## Finding a target volume per atom in crystals that contain titanium

Goal: among 11 crystals that contain titanium, find one whose volume per atom is 19.46 Å³ within 0.40 Å³. Calculations use PBE in VASP, one crystal at a time.

The table lists the known mean atomic mass of every candidate.

| candidate | mean atomic mass (u) |
|---|---|
| PrTiO3 (R-3c) | 47 |
| YZrHfTi (Cm) | 102 |
| TiGe2SnO6 (Amm2) | 41 |
| TiCu (WC type) | 56 |
| Ti3Fe4RuC2 (P4/mbm) | 49 |
| Ti3V3Sn5 (P6_3/mmc) | 81 |
| ZrHf2TiO8 (Cmm2) | 52 |
| TiAl3N4 (P-43m) | 23 |
| TiGeO4 (Pnc2) | 31 |
| Ti2VAlO8 (I-4) | 25 |
| Ti3Nb2N5 (R-3m) | 40 |

In crystals that contain titanium, a larger volume per atom mostly goes with a higher mean atomic mass, according to earlier results. This guides the search. We calculate YZrHfTi first and get 23.50 Å³. The value is above the target. We move to a lower mean atomic mass and try TiCu (56 u), which gives 14.53 Å³. The linear estimate is a mean atomic mass of about 81 u. The closest remaining candidate is Ti3V3Sn5, at 81 u, which gives 18.78 Å³. Across three runs, the search did not reach its goal. The data and the guiding rule place the wanted mean atomic mass between 81 u and 102 u. There is no untried candidate in that interval. The nearest value was 18.78 Å³, for Ti3V3Sn5.